This search looks for the biaxial strain in the (100) plane that gives ZrAg (P4/nmm) a density of 8.261 g/cm³ ± 0.005 g/cm³. The runs are made with r2SCAN in VASP. The available settings are limited to -1.5, -1, -0.5 and 0 %.

A first calculation at −1.5 % yields 8.364 g/cm³. So far the value is too high. It is known that stretching a crystal usually lowers its density. This points to −0.5 % as the next setting. The result is 8.296 g/cm³.

Joined by a straight line, the last two runs reach the target at about +0.01 %. So the next run is at 0 %, the nearest setting available. It gives 8.262 g/cm³. This lies within the tolerance. The search ends after three runs.